Which of 8 crystals of space group P6_3/mmc had a density of 5.090 g/cm³, within 0.400 g/cm³? To find out, we calculated the density of one candidate at a time, using SevenNet-0 in SevenNet. For every candidate, the mean atomic mass was known in advance. It is given in the table below.

| candidate | mean atomic mass (u) |
|---|---|
| Ni2Si | 48 |
| TaB2 | 68 |
| Ru3Re | 122 |
| Ni2Ge | 63 |
| Rh3W | 123 |
| LuInO3 | 68 |
| KLiS2 | 28 |
| Ni2Sn | 79 |

From earlier results we knew that, for crystals of space group P6_3/mmc, the density mostly rose with the mean atomic mass. So when we needed a higher density, we looked at candidates with a higher mean atomic mass.

1. The search started with Rh3W. The calculation gave 14.087 g/cm³.
2. The result was above the target. We therefore picked Ni2Si, with a lower mean atomic mass of 48 u, and got 7.361 g/cm³.
3. Since the value was too high, the next candidate needed a lower mean atomic mass. We took KLiS2 (28 u), which gave 1.899 g/cm³.

At this point the search stopped without a match. Based on the results so far and the rule that guided the search, the crystal we wanted should have had a mean atomic mass between 28 u and 48 u, but none of the untried candidates fell in that range. The closest result came from Ni2Si, with 7.361 g/cm³.